### Which of the crystals that contain fluorine has the target minimum direct gap?

We look for a crystal with a minimum direct gap of 1.6 eV, give or take 0.2 eV, among 13 crystals that contain fluorine. The minimum direct gap is computed for one candidate after another, with PBE in GPAW. The crystal structures used here had been relaxed beforehand with PBEsol.

The table below lists the mean atomic mass of each candidate, which is already known.

```json
[
  {"candidate": "Rb2LiRhF6", "structure": "P-3m1", "mean atomic mass (u)": 39},
  {"candidate": "NaBF4", "structure": "Cmcm", "mean atomic mass (u)": 18},
  {"candidate": "ScZn2S3F", "structure": "P-6m2", "mean atomic mass (u)": 42},
  {"candidate": "K2SiF6", "structure": "Fm-3m", "mean atomic mass (u)": 24},
  {"candidate": "Au4PF", "structure": "P-43m", "mean atomic mass (u)": 140},
  {"candidate": "Cs2TiF6", "structure": "P-3m1", "mean atomic mass (u)": 48},
  {"candidate": "BaSrNF", "structure": "R3m", "mean atomic mass (u)": 64},
  {"candidate": "Ca2MgF6", "structure": "Immm", "mean atomic mass (u)": 24},
  {"candidate": "RbKAl2F8", "structure": "Cmmm", "mean atomic mass (u)": 28},
  {"candidate": "Li2ZnCdF6", "structure": "R3", "mean atomic mass (u)": 31},
  {"candidate": "Al2InF9", "structure": "P4/mmm", "mean atomic mass (u)": 28},
  {"candidate": "TaO2F", "structure": "P4/mmm", "mean atomic mass (u)": 58},
  {"candidate": "MgZnCd2F8", "structure": "Immm", "mean atomic mass (u)": 39}
]
```

For crystals that contain fluorine, earlier calculations suggest that the mean atomic mass and the minimum direct gap tend to move in opposite directions: a higher mean atomic mass mostly means a smaller minimum direct gap. That guides which candidate to try.

First up is Au4PF, with a minimum direct gap of 0.5 eV. Too low a value calls for a lower mean atomic mass. The candidate TaO2F, with 58 u, is calculated next and gives 2.3 eV. The result is too high, so the next mean atomic mass should be higher. BaSrNF has 64 u. It gives 1.6 eV. So this is the one, and no further candidates need checking.